# Tuning the density of ZrN (rock salt) by biaxial strain in the (001) plane

Calculations with RPBE in GPAW were used to determine the biaxial strain in the (001) plane for which ZrN (rock salt) reaches a density of 6.930 g/cm³, within 0.020 g/cm³. Calculations are available only at 0, +1, +2 and +3 %, so the answer is limited to these settings.

We started at 0 %, which gives 7.141 g/cm³. It is known that stretching a crystal usually lowers its density. As the value so far is too high, the search turned to +2 %, where the result was 6.918 g/cm³. This is within the tolerance, which ends the search after two runs. Interpolated between the calculated points, the value would be exactly 6.930 g/cm³ at around +1.89 %.